Among 14 crystals of space group R-3m, a crystal with a mean nearest-neighbour distance of 2.7446 Å, within 0.0400 Å, was sought. Candidates were calculated one after another using PBE+D3 in CP2K 2026.2. The table below gives the known mean atomic mass of each candidate.

| candidate | mean atomic mass (u) |
|---|---|
| Li7Au2N3 | 40.4 |
| Ga2TeSe2 | 85.0 |
| AlAuO2 | 64.0 |
| P2Se3 | 59.8 |
| Ca2O | 32.1 |
| Sb2Se3 | 96.1 |
| Bi | 209.0 |
| NaBiSe2 | 97.5 |
| As2Se3 | 77.4 |
| CsRbF2 | 64.1 |
| Bi2Se3 | 131.0 |
| SrCdI2F2 | 82.0 |
| K4CdAs2 | 59.8 |
| CsRbBr2 | 94.5 |

For crystals of space group R-3m, earlier results indicated that mean nearest-neighbour distance mostly rose with mean atomic mass, with a higher mean atomic mass giving a larger mean nearest-neighbour distance. Candidates were chosen accordingly.

The first calculation, for NaBiSe2, gave 2.9844 Å. The result was above the target, so the next candidate had a lower mean atomic mass. This was As2Se3 (77.4 u), which gave 2.6761 Å. The last two results, joined by a straight line, suggested a mean atomic mass of about 81.9 u. The next run was therefore for SrCdI2F2, at 82.0 u, and gave 2.7540 Å. This crystal was within the tolerance of the target, and the search ended after three runs.